## Search over biaxial strain in the (0001) plane for a target in-plane stress of Ag3Sb (P-6m2)

It is to be determined at which biaxial strain in the (0001) plane the in-plane stress of Ag3Sb (P-6m2) is 1.7 GPa, with a tolerance of 0.2 GPa. PBEsol calculations in Quantum ESPRESSO 7.5 are used for this. Runs are possible at -2, -1, +1 and +2 % and at no other settings.

A first run was made at +1 %, giving 1.1 GPa. The value obtained so far is too low. Since more stretching needs more tensile stress, the next run is made with +2 %, which gives 2.1 GPa. With +2 %, the closest result of 2.1 GPa is obtained, but it is not within the tolerance. The target of 1.7 GPa is enclosed by the results for the neighbouring settings +1 % and +2 %. If a straight line is drawn between these two results, the target is reached at about +1.6 %.